This search looks among 8 crystals that contain tantalum for one whose effective hole mass is 0.15 mₑ within 0.02 mₑ, calculating candidates one by one with PW91 in SIESTA.

Values of the minimum direct gap from earlier calculations are available for all candidates and appear in the table that follows.

| candidate | minimum direct gap (eV) |
|---|---|
| TaNbV2O10 (Amm2) | 1.58 |
| Li2TaNbO6 (R3) | 3.39 |
| Y2TaNbO8 (C2) | 3.81 |
| Li2TaNbO6 (R-3) | 2.86 |
| TaNbV2O10 (Pm) | 1.79 |
| TaNbN2 (Imm2) | 0.63 |
| Sr2ScTaO6 (P4/mmm) | 1.44 |
| TaNbAg2O6 (R3) | 1.94 |

Since earlier results for crystals that contain tantalum show a larger minimum direct gap mostly accompanying a larger effective hole mass, the search among them relied on this tendency. Starting with Y2TaNbO8, the calculated effective hole mass is 1.79 mₑ. With the result too high, the search moves to Sr2ScTaO6, whose minimum direct gap of 1.44 eV is smaller, and obtains 1.46 mₑ. To bring the result down, we choose a crystal with a smaller minimum direct gap, TaNbN2 at 0.63 eV, which gives 0.16 mₑ. Its value matches the target of 0.15 mₑ within the tolerance, so this crystal is the one the search was looking for.